## Selection by minimum direct gap within crystals that contain arsenic

The aim of this search is to find which of 11 crystals that contain arsenic has a minimum direct gap of 1.67 eV, within 0.06 eV. The minimum direct gap is calculated for one candidate at a time with HSEsol in VASP 6.6.1. All calculations start from structures that had previously been relaxed with PBE.

The known values of mean atomic mass for the candidates are collected in the table below.

\begin{tabular}{lr}
\hline
candidate & mean atomic mass (u) \\
\hline
Al3As2P (P3m1) & 43.63 \\
Ga3InAs4 (P-43m) & 77.96 \\
Al2SbAs (P-4m2) & 62.66 \\
AlGaIn2As4 (Cm) & 78.25 \\
Al4As3P (Amm2) & 45.46 \\
Ga4Sb2AsP (P-42m) & 78.54 \\
B2SbAs (P3m1) & 54.58 \\
Al2AsP (P2\_13) & 39.96 \\
GaAs (zinc blende) & 72.32 \\
Ga4SbAs3 (P-43m) & 78.18 \\
Al2InAsP2 (P3m1) & 50.94 \\
\hline
\end{tabular}

For crystals that contain arsenic, a higher mean atomic mass has mostly been accompanied by a smaller minimum direct gap in earlier results. This relation is used to direct the search.

The first candidate is Al4As3P, whose minimum direct gap comes out as 2.06 eV. The result lies above the target. Accordingly, Al2InAsP2 was selected, whose mean atomic mass of 50.94 u is higher. Its calculation yielded 1.66 eV. This crystal is therefore the one sought, and the search is concluded after two runs.